To see where the mean nearest-neighbour distance of Mg2AsI (R3m) comes to 2.5934 Å within 0.0030 Å, I varied the biaxial strain in the (0001) plane and calculated each case with PBEsol in VASP. Any run I do has to be at one of -3, -1.5, 0, +1.5 and +3 %, as no other settings are possible.

I started at 0 % and got 2.6092 Å. The value so far was too high. Since stretching a crystal usually moves its atoms apart, I knew which side to go to, and the next run at -1.5 % gave 2.5944 Å. This is close enough to 2.5934 Å, and the search ended with that run.